Screening films with (11-20) faces by ionisation energy

Find one of 11 films with (11-20) faces whose ionisation energy is 6.424 eV, within 0.070 eV. You compute the candidates one after another using PBE0@PBE in GPAW. All calculations use geometries relaxed beforehand with LDA. Earlier calculations give the band gap for every candidate. We collect these values in the following table.

```
candidate	crystal structure	film	band gap (eV)
Zn2CdTe3(11-20)	P3m1	4.3 Å	3.8
InAlN2(11-20)	P3m1	9.8 Å	2.8
Cs2ICl(11-20)	R-3m	10.0 Å	5.4
AlGaSbAs(11-20)	R3m	8.3 Å	2.0
B3SbAsP(11-20)	P3m1	6.8 Å	1.6
Mg2ZnCdO4(11-20)	P3m1	6.6 Å	4.0
NaAlSeS(11-20)	R3m	12.6 Å	3.7
Mg3ZnO4(11-20)	P3m1	4.8 Å	4.8
SnC(11-20)	wurtzite	3.5 Å, H-capped	5.4
NaNbO3(11-20)	R3c	8.1 Å	5.5
Si3Ge(11-20)	P3m1	9.6 Å, H-capped	2.6
```

For films with (11-20) faces, previous calculations show that band gap and ionisation energy mostly rise together. A larger band gap thus points to a higher ionisation energy, and we choose accordingly. The search begins with Mg2ZnCdO4(11-20). The calculation yields an ionisation energy of 7.288 eV. That is too high, so the next candidate has a smaller band gap: InAlN2(11-20), with 2.8 eV. It gives 6.398 eV. That matches the target of 6.424 eV, and the search ends after two runs.